# Screening crystals of space group P2_1 by band gap

The search covers 8 crystals of space group P2_1. The goal is a band gap of 5.927 eV, within 0.200 eV. Each candidate is calculated in turn with PBE+D3(BJ) in VASP. The volume per atom of each candidate is known from earlier calculations. The table lists it.

```
candidate  volume per atom (Å³)
SiGeO4                   14.208
SbP                      22.858
SbAsSeSI2                28.651
Li2H2SO5                 10.103
CuH4C5SN3                11.379
KNbCl6                   29.004
Li2H2SeO5                11.116
AsP                      19.656
```

Earlier results for crystals of space group P2_1 show that a larger volume per atom mostly goes with a smaller band gap. This guides the choice among the candidates.

The search starts with SiGeO4, whose band gap is 4.046 eV.

The result lies below the target. Next is Li2H2SO5, with a smaller volume per atom of 10.103 Å³. It gives 5.904 eV.

Its value meets the target of 5.927 eV. This is the crystal that was looked for.